We search 15 crystals that contain sulfur for one with a density of 2.787 g/cm³. A deviation of up to 0.200 g/cm³ is accepted. Each candidate is calculated in turn with PBEsol in VASP 6.6.1. We know the mean atomic mass of each candidate in advance. The table shows these values.

| candidate | structure | mean atomic mass (u) |
|---|---|---|
| HfTiS4 | Cmmm | 59 |
| TiRe3Te4S4 | R3m | 104 |
| Hg2TeS | I-42d | 140 |
| Mg3Zn3Cd2S8 | Cmm2 | 47 |
| MgHg2S3 | Pmn2_1 | 87 |
| In5CuS8 | F-43m | 64 |
| Pb5Se2S3 | R-3m | 129 |
| Cd3TeS2 | I-4m2 | 88 |
| MgCd4S5 | I-4m2 | 63 |
| BaSr3S6 | Imm2 | 59 |
| TiMoS5 | Pmn2_1 | 43 |
| MgZn2BeS4 | R3m | 37 |
| Ni2SeS | R3m | 57 |
| Na3AgS2 | Ibam | 40 |
| Li3SbS3 | R-3 | 34 |

We use a rule from earlier results for crystals that contain sulfur. In these crystals, the density mostly rises with the mean atomic mass. So a higher mean atomic mass points to a higher density.

The search begins with Cd3TeS2, which gives 5.287 g/cm³.

The value lies above the target. So the next candidate should have a lower mean atomic mass. We take TiMoS5, whose mean atomic mass is 43 u. The result is 3.147 g/cm³.

A straight line through the last two results puts the target at a mean atomic mass of about 35 u. Among the remaining candidates, Li3SbS3 comes nearest, at 34 u. It gives 2.900 g/cm³.

This crystal meets the target within the tolerance. No further candidates are needed.